This section looks for the biaxial strain in the (0001) plane that brings the band gap of Al4GaN5 (R3m) to 3.519 eV within 0.010 eV. Each run is an r2SCAN calculation in VASP 6.6.1. The geometries come from an earlier relaxation with PBEsol. You can pick from -1.6, -0.8, 0, +0.8 and +1.6 %, and no other settings are possible for the runs.

The first run, at 0 %, gives 3.477 eV. That is too low. One run does not tell us which way to go, so we make a second run at +1.6 %, which gives 3.563 eV. The linear estimate from the last two runs is about +0.78 %. At +0.8 %, the nearest available setting, we get 3.525 eV. That is close enough to 3.519 eV, and the search ends after three runs.